**Solving for biaxial strain in the (100) plane: the density of Zn2SiGeN4 (Pc)**

The task: find the biaxial strain in the (100) plane at which Zn2SiGeN4 (Pc) has a density of 5.328 g/cm³, to within 0.006 g/cm³. We compute with PBE in Quantum ESPRESSO 7.5. Runs are possible at -0.5, 0, +0.5 and +1 %, and at no other setting.

We begin with 0 %. The result is 5.365 g/cm³. The current result is too high. We use the fact that stretching a crystal usually lowers its density and choose +0.5 % as the next setting. This run gives 5.324 g/cm³. This matches the target 5.328 g/cm³ within the tolerance, so no further run is needed. The search uses two runs. Between the runs, an interpolation places the exact value of 5.328 g/cm³ near +0.451 %.